Sn3Se4S2 (single layer): finding the biaxial strain in its plane that gives a chosen minimum direct gap

For Sn3Se4S2 (single layer) I wanted the biaxial strain in its plane at which the minimum direct gap reaches 0.855 eV, within 0.004 eV. I searched for it with PBEsol+SOC calculations in VASP. Before these calculations, the crystal structures were relaxed with PBEsol. The settings are limited to -0.8, 0, +0.8 and +1.6 %, so any run has to use one of them.

The first run, at -0.8 %, gave 0.794 eV. The first run, made at the limit of the available settings, produced a value that was too low. All remaining candidates therefore lay on one side of it, and of these I took 0 %, which gave 0.825 eV.

The last two runs put the target at about +0.77 % on a straight line. At +0.8 %, the nearest available setting, I got 0.853 eV. Since this lies within the tolerance, no further runs were needed. The search took three runs in total.

The table below lists every run described above, in the order in which I made them.

| strain (%) | minimum direct gap (eV) |
|---|---|
| -0.8 | 0.794 |
| 0 | 0.825 |
| 0.8 | 0.853 |